Here we search 12 crystals of three elements for a band gap of 6.4 eV within 0.2 eV. We run B3LYP calculations in VASP 6.6.1, one candidate after the other. Keep in mind that the structures were not relaxed with the same method: the relaxation was done with PBEsol.

The table below lists the mean atomic mass of each candidate, which is already known.

```
candidate,mean atomic mass (u)
HfTeF2 (P4/mmm),86.0
Al4As3P (P-43m),45.5
TiCoAs (half-Heusler),60.6
Mg2SnO4 (I-42d),33.0
MgGeO2 (Pm),32.2
Al4AsP3 (Amm2),34.5
ScGaO3 (R-3),32.5
TlTcO4 (I4_1/a),60.9
TaVO5 (P2_1/m),44.6
LiBrF (I4/mmm),35.3
BiAsO4 (P2_1/c),58.0
BeHg2Te3 (P3m1),132.2
```

Earlier results for crystals of three elements show that those with a higher mean atomic mass mostly have a smaller band gap. We use this to guide the choice.

For Al4As3P, our first candidate, the calculation gives 2.7 eV. That is too low, so we turn to a crystal with a lower mean atomic mass: ScGaO3, with 32.5 u. It gives 6.5 eV. So this crystal fits the target within the tolerance, and we stop here.